### Finding the isotropic strain that gives MgS (rock salt) the wanted band gap

We want the isotropic strain at which MgS (rock salt) has a band gap of 2.85 eV, within 0.01 eV. The calculations for this are done with PBEsol in the unnamed code. We can only run the calculations at the following settings: -3, -2.5, -2, -1.5, -1, 0, +0.5, +1.5, +2, +2.5 and +3 %. Values in between are not available.

For a start, we try 0 %, which gives 2.73 eV. Too low. To see which way the value moves, we need a second run, this time at -1.5 %. It gives 2.82 eV.

Following a straight line through the last two runs, the target should be at about -2.00 %. So we try -2 %, the nearest available setting, and get 2.84 eV. Good, that lies within the tolerance of the target value. The search ends here.